## Matching a target maximum zone-centre phonon frequency without LO shift across crystals of three elements

For 14 crystals of three elements, PBE calculations in GPAW 26.7.0 determine the maximum zone-centre phonon frequency without LO shift one crystal at a time until one matches 453.85 cm⁻¹ within 20.00 cm⁻¹.

We already know the mean atomic mass of every candidate, as the following table shows.

```
candidate              mean atomic mass (u)
MgPbS2 (R3m)                             74
CdSiAs2 (I-42d)                          73
MgSiN2 (R3m)                             20
NaScSn (half-Heusler)                    62
Al2CuRh (P4/mmm)                         55
Sc3AlC (Pm-3m)                           35
TiNiSn (half-Heusler)                    75
BaAlGa (P-6m2)                           78
BePdF6 (R-3)                             29
Mg2AsCl (P3m1)                           40
Al2PN (Pmc2_1)                           25
W2MoSi6 (C222)                           70
Ga3Sb2As (I-4m2)                         88
NbSiC2 (P6_3mc)                          36
```

Among crystals of three elements, a higher mean atomic mass mostly goes with a lower maximum zone-centre phonon frequency without LO shift, according to earlier results. The search uses this to pick candidates.

First, we calculate BaAlGa and obtain 257.61 cm⁻¹. That is too low, so the next candidate has a lower mean atomic mass: NaScSn, at 62 u. It gives 245.79 cm⁻¹. With NaScSn, the value moves away from the target, which shows that the mean atomic mass is not the only factor at work. Since the value is too low, we move to a lower mean atomic mass and calculate Mg2AsCl (40 u), which yields 326.52 cm⁻¹. The result falls short of the target. We pick BePdF6, with a lower mean atomic mass of 29 u, and obtain 571.44 cm⁻¹. From a straight line through the last two points, the target lies at a mean atomic mass near 34 u. The nearest remaining crystal, Sc3AlC at 35 u, returns 453.20 cm⁻¹. The result falls within the tolerance of the target, so this crystal is the one sought, found after five runs.